Calculations with PBEsol in VASP are used to find the biaxial strain in the (001) plane at which the mean nearest-neighbour distance of Ga2Ag2SeS3 (P1) comes to 2.352 Å, within 0.001 Å. Runs are possible at -1.2, 0, +1.2 and +2.4 %, and not at any setting in between.

At 0 %, the first run yields 2.333 Å. Here the value is too low, and stretching a crystal usually moves its atoms apart. This points to +1.2 % as the next setting, which yields 2.342 Å. A linear estimate from the last two results places the target near +2.5 %, so the next run is at +2.4 %, the closest setting. It gives 2.352 Å. This is close enough to the target to fall within the tolerance, and the search finishes with three runs.